The task is to determine the biaxial strain in the (110) plane that brings the density of InPt5P (P4/mmm) to 17.047 g/cm³, allowing a deviation of 0.020 g/cm³. Each run is a PET-MAD-S 1.6 calculation in UPET. Consider only -1, -0.5, 0, +0.5 and +1 %, since runs at any other setting are not possible here.

Start with 0 %. The result is 16.843 g/cm³.

The current result is too low. It is known that stretching a crystal usually lowers its density. The search therefore moves to -1 %, which gives 17.054 g/cm³.

This meets the target of 17.047 g/cm³ within the tolerance. The search ends after two runs.

The exact value 17.047 g/cm³ corresponds, by interpolation between runs, to about -0.967 %.